## Adjusting the biaxial strain in the (110) plane to set the minimum direct gap of Cu2O (Pn-3m)

The search concerned Cu2O (Pn-3m): at which biaxial strain in the (110) plane would its minimum direct gap be 0.37 eV, within 0.01 eV? It was carried out with PBE in VASP. Calculations could be performed at 0, +0.8, +1.6 and +2.4 %, and at these settings alone.

The search began at 0 %, where the value came out at 0.47 eV. The first run used the extreme setting at one end of the available range, and its value was already too high. Only settings on one side of it could therefore bring the value down, and the next run used +0.8 %, which gave 0.44 eV. A linear estimate from the last two runs placed the target near +2.67 %. The run was made at the nearest available setting, +2.4 %, and gave 0.37 eV. Since the value was within the tolerance, the search concluded, having required three runs in all.